The runs below seek the biaxial strain in the (110) plane at which TiCu (P4/nmm) has a mean nearest-neighbour distance of 2.48 Å, within 0.01 Å. All of them were carried out with PBEsol in GPAW 26.7.0. Runs can be carried out at -3.6, -2.4, -1.2 and 0 % and at no other settings.

At -1.2 %, the starting point, the calculation yields 2.54 Å.

The result up to here was too high. Given that stretching a crystal usually moves its atoms apart, the appropriate next setting was -2.4 %, and it gave 2.51 Å.

According to a linear estimate based on the last two runs, the target is reached at about -3.6 %. The nearest available setting is -3.6 %, where the result is 2.48 Å.

As this lies within the tolerance of the target, the search ended at this point.